Finding a target lattice parameter b among crystals of space group Pnma that contain carbon

Among 8 crystals of space group Pnma that contain carbon, I looked for one with a lattice parameter b of 6.6057 Å to within 0.0600 Å, running PET-OMat-S in UPET 0.3.1 on one candidate after the other. The mean atomic mass is already known for every candidate and is listed below.

```
candidate  mean atomic mass (u)
Mn3C                       44.2
Co3C                       47.2
Cr3C                       42.0
W3C                       140.9
SrCO3                      29.5
PbCO3                      53.4
Fe3C                       44.9
CdCO3                      34.5
```

For crystals of space group Pnma that contain carbon, earlier results link a higher mean atomic mass to a larger lattice parameter b in most cases. This is used to pick the next candidate.

The search begins with Co3C, which gives 6.6926 Å. To bring the value down, the next candidate has a lower mean atomic mass: Mn3C (44.2 u). The result is 6.6881 Å. The last result lies above the target. Going to a lower mean atomic mass, the choice is Cr3C with 42.0 u, giving 6.6247 Å. That result is within the tolerance of the target, so this is the crystal the search was after.